Tuning the mean nearest-neighbour distance of Nb3CrN4 (Imm2) by pressure

For Nb3CrN4 (Imm2), we want the pressure at which its mean nearest-neighbour distance equals 2.125 Å within 0.002 Å. Runs with PET-MAD-S 1.6 in UPET settle this. Only the settings 0, 3, 6 and 12 GPa were available for the calculations.

We start at 0 GPa, which gives 2.157 Å.
The value so far is too high. Since pressure usually brings the atoms closer together, the next setting should lie on the side that corrects this, so we try 3 GPa, which gives 2.149 Å.
Going by a straight line through the last two runs, the target lies at about 12.0 GPa. So the next run is at 12 GPa, the nearest possible setting, which gives 2.125 Å.
Since the result now agrees with the target within the tolerance, no further runs are needed.